The search covers 13 films with (010) faces, with an ionisation energy of 9.3 eV, within 0.1 eV, as the aim. One candidate at a time is calculated with HSE06@PBE in GPAW. All structures used here had previously been relaxed with r2SCAN.

The table below lists the band gap of every candidate, taken from earlier calculations.

```
candidate         crystal structure    film  band gap (eV)
GeSnO4(010)                    Cmmm  13.3 Å          2.670
NaMoO3F(010)                 P2_1/m   7.4 Å          5.137
GaIn3P4(010)                     Cm   6.1 Å          1.844
Ba3P4(010)                     Fdd2   9.2 Å          1.219
HfGeO4(010)                    Cmmm   6.6 Å          3.888
YNbO4(010)                     C2/c  16.4 Å          5.427
Al2Ga2AsP3(010)                  Cm   9.8 Å          1.643
CdBiS2Br(010)                  C2/m   6.0 Å          1.896
Ga3InAs2P2(010)                  Cm   6.0 Å          1.017
Al4SbAs3(010)                    Cm  10.3 Å          1.321
Mg3ZnCd2Te6(010)                 Cm   6.8 Å          2.612
B4PN3(010)                       Cm   6.8 Å          2.373
CaH2(010)                      Pnma   8.8 Å          4.213
```

For films with (010) faces, earlier results show that a larger band gap mostly goes with a higher ionisation energy, and this guides the choice.

Starting with Ba3P4(010), the result is 3.1 eV.

The result is too low, which points to a larger band gap. The next candidate is therefore NaMoO3F(010), with a band gap of 5.137 eV, and it gives 9.3 eV.

This crystal matches the target, and the search ends here.